# Search over thickness of a film with (001) faces for a target ionisation energy of KNaTe (Pnma)

For KNaTe (Pnma), I searched for the thickness of a film with (001) faces that brings the ionisation energy to 3.17 eV ± 0.02 eV. All runs used PBE in GPAW. My runs are restricted to a fixed set of settings, namely 4.7, 9.4, 14.1 and 18.8 Å.

The first run, at 14.1 Å, gave 3.55 eV. The value is above the target. To find the direction, I tried 18.8 Å, which gave 3.57 eV. I reversed the direction after that step and ran 9.4 Å. The result was 3.48 eV. The last step went the right way but not far enough, so I ran 4.7 Å next. It gave 3.18 eV. The result lies within the tolerance of the target, so no further runs are needed.

All of the runs above are summarized in the following table, in chronological order.

| thickness (Å) | ionisation energy (eV) |
|---|---|
| 14.1 | 3.55 |
| 18.8 | 3.57 |
| 9.4 | 3.48 |
| 4.7 | 3.18 |